## Screening crystals of space group P1 for longitudinal speed of sound

Calculations with PET-MAD-S 1.6 in UPET, carried out for one candidate at a time, are used to find which of 13 crystals of space group P1 has a longitudinal speed of sound of 3.4 km/s within 0.1 km/s. The volume per atom of every candidate is known from earlier calculations and is given in the following table.

| candidate | volume per atom (Å³) |
|---|---|
| Ta2Nb2As3P | 17.07 |
| CuAsN2 | 11.66 |
| AlIn5SbAs3N2 | 23.30 |
| Al3In3Sb2AsP3 | 25.96 |
| Zn2Sn2SbAsP2 | 25.27 |
| Si5C7 | 9.30 |
| Hg2GeSnBi3P | 32.76 |
| CdCu2GeS4 | 19.81 |
| HfZn3AlGa2 | 17.82 |
| Sn4Se7S | 31.16 |
| ZnAu2GeTe2Se2 | 27.49 |
| ZnAg2GeTe2Se2 | 27.60 |
| Li2ZnGeTe2Se2 | 26.48 |

In earlier work on crystals of space group P1, crystals with a larger volume per atom were mostly found to have a lower longitudinal speed of sound. The search uses this tendency to select candidates.

1. Calculated first, ZnAu2GeTe2Se2 has a longitudinal speed of sound of 2.2 km/s.
2. This is too low, so a crystal with a smaller volume per atom is taken next: AlIn5SbAs3N2, whose volume per atom is 23.30 Å³. It gives 4.4 km/s.
3. Following a straight line through the two most recent results leads to a volume per atom near 25.20 Å³. The next candidate is therefore Zn2Sn2SbAsP2, at 25.27 Å³, giving 4.5 km/s.
4. The result for Zn2Sn2SbAsP2 moved away from the target, contrary to the rule of thumb, so the volume per atom does not determine the outcome alone. The search continues. Since the result is too high, Li2ZnGeTe2Se2 is chosen next for its larger volume per atom (26.48 Å³). Its calculation yields 3.4 km/s.

This crystal is therefore the one sought, and the search ends.